This section describes a search among 8 crystals of space group P6_3/mcm for an elastic constant C11 of 411 GPa (tolerance 8 GPa). Candidates were calculated sequentially with PET-OMat-S in UPET 0.3.1. Each candidate's volume per atom is already known from earlier calculations, and the values are tabulated as follows.

| candidate | volume per atom (Å³) |
|---|---|
| Zr3W2Si3 | 17.104 |
| Th5Sn3 | 31.269 |
| Nb5As6 | 19.060 |
| Mn5Sn3 | 17.185 |
| La5Pb3Br | 32.614 |
| W5Ge3 | 15.647 |
| Hf3Ti2Ge3 | 17.759 |
| Nb5C6 | 12.188 |

Among crystals of space group P6_3/mcm, a larger volume per atom has in earlier results mostly gone with a lower elastic constant C11. The selection of candidates was guided accordingly. We began with Th5Sn3, obtaining an elastic constant C11 of 122 GPa. The value lies below the target. The next candidate, Nb5C6, has a smaller volume per atom of 12.188 Å³ and yields 415 GPa. Its value matches the target of 411 GPa within the tolerance, so this is the crystal being looked for.